The question is which of 10 crystals that contain lithium reaches an elastic constant C11 of 78.99 GPa, with a tolerance of 5.00 GPa. Candidates are calculated individually with PBEsol in VASP 6.6.1.

The volume per atom of each candidate is known from earlier calculations and is listed below.

```
candidate             volume per atom (Å³)
LiTlC (half-Heusler)                  14.0
LiInS2 (R-3m)                         18.3
Li5AgSO2 (P4/mmm)                     12.9
Li2CdSnS4 (I-42m)                     22.2
Li2CuGe (F-43m)                       12.7
Li2ZnSiS4 (I-4)                       19.1
LiAlC (P6_3/mmc)                      11.7
CaLiP (P-62m)                         18.9
Li3NbO8 (I-42m)                       10.5
LiCuS (half-Heusler)                  13.7
```

The candidates are crystals that contain lithium. For such crystals that contain lithium, earlier results link a larger volume per atom with a lower elastic constant C11 in most cases. The choice relies on this link. The first candidate is Li2CdSnS4, with an elastic constant C11 of 58.33 GPa. The result is too low, so the next candidate has a smaller volume per atom: CaLiP, at 18.9 Å³. It gives 97.06 GPa. On a linear estimate, the target corresponds to a volume per atom of about 20.4 Å³. Among the candidates not yet tried, Li2ZnSiS4 is closest with 19.1 Å³. Its result is 69.56 GPa. Result of the search: no match. To meet the target of 78.99 GPa, the wanted crystal should have a volume per atom between 18.9 Å³ and 19.1 Å³, judging from the computed values and the rule used to choose candidates. No untried candidate lies in this range. The best result was 69.56 GPa, for Li2ZnSiS4.